For KBrO3 (R3m), I want the thickness of a film with (11-20) faces that puts the band gap at 4.019 eV, within 0.020 eV. The runs use PBEsol in the unnamed plane-wave code. I can give results for 8.9, 11.8, 14.8 and 17.8 Å only, since these are the settings at which runs are possible.

My first run is at 17.8 Å and yields 3.814 eV.

The first run uses the setting at one end of the range and gives a value that is too low. Only settings on one side remain, so 11.8 Å comes next. It gives 4.014 eV.

This result is within the tolerance, which ends the search after two runs.